A crystal with a chosen minimum direct gap, picked from crystals of three elements

Search over 12 crystals of three elements for a minimum direct gap of 1.84 eV, within 0.08 eV. Method: WC. Program: ABINIT. One candidate per run.

Earlier calculations give the volume per atom of each candidate:

| candidate | structure | volume per atom (Å³) |
|---|---|---|
| PbTiO3 | Amm2 | 12.36 |
| Ca2MgO3 | P-3m1 | 12.12 |
| AlInP2 | P3m1 | 22.84 |
| KGeI3 | cubic perovskite | 40.02 |
| Rb2PtCl6 | Fm-3m | 28.23 |
| RbGeI3 | cubic perovskite | 40.32 |
| Al2SbAs | P3m1 | 25.92 |
| CdZnS2 | P3m1 | 21.89 |
| Cs2PdBr6 | Fm-3m | 33.10 |
| CsGeI3 | cubic perovskite | 40.65 |
| BaTiO3 | cubic perovskite | 12.63 |
| Ca3BiN | Pm-3m | 22.77 |

For crystals of three elements, earlier results indicate that the minimum direct gap is mostly smaller where the volume per atom is larger. The search uses this to decide which candidate to try.

Starting with Ca3BiN gives a minimum direct gap of 0.34 eV. Too low, so the search moves to a smaller volume per atom. Ca2MgO3 has 12.12 Å³ and gives 4.41 eV. A straight line through the last two results puts the target at a volume per atom of about 18.84 Å³. Of the candidates left, CdZnS2 comes nearest, with 21.89 Å³. It gives 1.27 eV. Too low. Next is a crystal with a smaller volume per atom, BaTiO3 at 12.63 Å³. Result: 1.87 eV. This crystal meets the target. Done.